### Reaching a wanted strain normal to the plane in Sc3GaO6 (R3) by adjusting the biaxial strain in the (0001) plane

The question for Sc3GaO6 (R3) is this: at which biaxial strain in the (0001) plane does its strain normal to the plane come to −1.7 %, within 0.2 %? Calculations with PET-OMAD-S in UPET 0.3.1 will tell us. We should keep in mind that runs are possible only at -2, -1, +1 and +2 %.

Our first run is made at −1 % and returns 1.0 %.

To correct a value that is too high, we use the fact that a crystal that is stretched in a plane usually gets thinner across it. It points to +2 % as the next setting, for which we find −1.7 %.

The result therefore lies close enough to the target of −1.7 %, and we stop after two runs.